The target is a mean nearest-neighbour distance of 2.555 Å for V3Pb (P6_3/mmc), with a tolerance of 0.001 Å. The biaxial strain in the (0001) plane is varied, and each setting is calculated with PBEsol in Quantum ESPRESSO 7.5. Only the values -1, -0.5, 0, +0.5 and +1 % can be sampled in the calculations.

A first run at 0 % yields 2.570 Å.

The value so far is too high. We know that stretching a crystal usually moves its atoms apart. The next run therefore used −1 %. It gave 2.555 Å. This is within the tolerance of the target. The search ends here.